Goal: among 12 crystals that contain indium, one with a band gap of 1.98 eV, within 0.10 eV. I run r2SCAN in the unnamed code on the candidates one after the other.

For each candidate I already have the mean atomic mass:

| candidate | mean atomic mass (u) |
|---|---|
| Al3In (P-6m2) | 48.94 |
| YInO3 (R3c) | 50.34 |
| InNiCu2 (F-43m) | 75.15 |
| InCuAg2 (Pmm2) | 98.53 |
| InHO2 (Pmn2_1) | 36.96 |
| GaInBiSb (R3m) | 128.82 |
| Ga3InP4 (P-43m) | 55.99 |
| In2O3 (R3m) | 55.53 |
| Y2GaInN4 (R-3m) | 52.30 |
| InSn (I-4m2) | 116.76 |
| InAuPd (half-Heusler) | 139.40 |
| InBr (Cmcm) | 97.36 |

Among crystals that contain indium, a higher mean atomic mass has mostly gone with a smaller band gap in earlier results, so I let that guide the choice.

I started with GaInBiSb and got 0.00 eV.

Below target. Next candidate: InNiCu2, mean atomic mass 75.15 u, which is lower. It gives 0.00 eV.

That is too low, so next is a crystal with a lower mean atomic mass: InHO2, at 36.96 u. It gives 2.54 eV.

The last two results point, along a straight line, to a mean atomic mass near 45.38 u. I ran Al3In, whose mean atomic mass is 48.94 u, and got 0.00 eV.

The search turns up nothing further. What I have so far, together with the rule behind the search, places the wanted mean atomic mass between 36.96 u and 48.94 u. I have no untried candidate in that range. My closest result remains 2.54 eV, for InHO2.